For GaInN2 (P3m1), the biaxial strain in the (0001) plane is varied until the calculated elastic constant C11 equals 284.68 GPa within 2.00 GPa. All runs use PBEsol in Quantum ESPRESSO 7.5. Only the following settings can be evaluated: -3, -2, -1 and 0 %.

The starting point is -1 %. The result there is 261.88 GPa. Since the result falls short of the target and the direction is not yet known, a further run is made at -2 %, giving 273.41 GPa.

A linear estimate from the last two runs places the target near -3.0 %. The run is therefore made at -3 %, the closest available setting, and gives 284.97 GPa. This satisfies the tolerance, and the search is concluded.